Which of these 11 crystals that contain selenium has an effective electron mass of 0.09 mₑ, within 0.02 mₑ? We find out by calculating effective electron mass for one candidate after another with rev-vdW-DF2 in VASP 6.6.1. Earlier calculations give us the minimum direct gap for each candidate, listed here:

```
candidate          minimum direct gap (eV)
SnPb2Te2Se (P3m1)                    0.358
GaSe (P6_3mc)                        0.672
Sn2H2Se (C2/m)                       0.988
Sn3Bi6Te11Se (Cm)                    0.378
Ge5Sn3TeSe7 (Pm)                     0.570
AlIn7Se8 (Cm)                        0.380
Pb4Bi4Te5Se5 (Pm)                    0.507
Pb2SeS (Amm2)                        0.888
Mo2TeSeS2 (P3m1)                     1.202
MoSe2 (R3m)                          1.487
MgPbSeS (P6_3mc)                     1.905
```

Looking at earlier results for crystals that contain selenium, we see that a larger minimum direct gap usually comes with a larger effective electron mass. That tells us where to look. We start with Pb2SeS, and its effective electron mass comes out at 0.14 mₑ. The value being too high, the search turns to GaSe, which has a smaller minimum direct gap (0.672 eV). Its calculated value is 0.10 mₑ. This one meets the target of 0.09 mₑ within the tolerance, which makes it the crystal we were after.